Aim: find the share of Hf replaced by Zr at which HfSi2 (Cmcm) has a transverse speed of sound of 3.6 km/s, within 0.1 km/s. Calculations with PET-OMAD-S in UPET. Settings that can be run are limited to 0, 25, 50, 75 and 100 %.

The first calculation, at 0 %, yields 3.3 km/s. The starting setting was the end of the available range, and its value was too low. The search can move in one direction only. Next: 50 %, giving 3.8 km/s.

The last two runs, joined by a straight line, put the target near 30 %. At 25 %, the nearest setting, the result is 3.5 km/s. The target was 3.6 km/s, and this result is within tolerance. Done.